Calculations with PBEsol in VASP are used to determine the pressure at which the lattice parameter a of Mn3Fe3GeSn (P-6m2) equals 5.14 Å, within 0.01 Å. Runs can be performed at 0, 2.5, 5 and 10 GPa, and at no other setting.

Starting at 0 GPa, the calculation returns 5.23 Å. It is known that pressure usually shortens the lattice parameters. As the value was too high, the search moved to 5 GPa, and the result was 5.18 Å. The linear estimate from the last two runs is about 9.0 GPa. The run is made at 10 GPa, the nearest available setting, and gives 5.14 Å. This meets the target within the tolerance. In total, three runs were needed.